# Looking through crystals that contain mercury to match a required volume per atom

Among 14 crystals that contain mercury, the aim was to find one with a volume per atom of 30.467 Å³, within 0.700 Å³. Each candidate was calculated separately with rev-vdW-DF2 in VASP. For all candidates, the mean atomic mass was already available, as shown in the table.

```
candidate     structure  mean atomic mass (u)
Hg2MoO4          P2_1/c                    80
Zn3HgTe4            R3m                   113
HgSnSb2Te5         P3m1                   133
HgTe        zinc blende                   164
CrHg2O4            C2/c                    74
HgS                Pnma                   116
HgS                Cmcm                   116
Li2MgHgF6        P4/mmm                    35
HgGeSb2Te5         P3m1                   128
HgS              P3_221                   116
In2Hg3S6           P3m1                    93
Hg2Sb2O5          P-3m1                    81
Hg2ICl             I4mm                   141
HgF              I4/mmm                   110
```

Since earlier results for crystals that contain mercury mostly paired a higher mean atomic mass with a larger volume per atom, this was used to decide which candidate to try. The search began with HgF. Its volume per atom came out as 18.774 Å³. This was too low, so a crystal with a higher mean atomic mass was chosen next: HgTe, whose mean atomic mass was 164 u. It gave 35.858 Å³. A linear estimate from the last two results placed the target at a mean atomic mass of about 147 u. The nearest candidate left was Hg2ICl (141 u), which gave 31.964 Å³. From a straight line through the last two results, the target corresponded to a mean atomic mass of about 132 u. Among the candidates left, HgSnSb2Te5 was nearest at 133 u. Its result was 31.440 Å³. This was too high, so a crystal with a lower mean atomic mass was chosen next: HgS (Pnma), whose mean atomic mass was 116 u. It gave 24.792 Å³. A straight line through the last two results put the target at a mean atomic mass of about 131 u. Of the remaining candidates, HgGeSb2Te5 came closest, with 128 u, and it gave 30.237 Å³. The result was within the tolerance, so this crystal was the one looked for.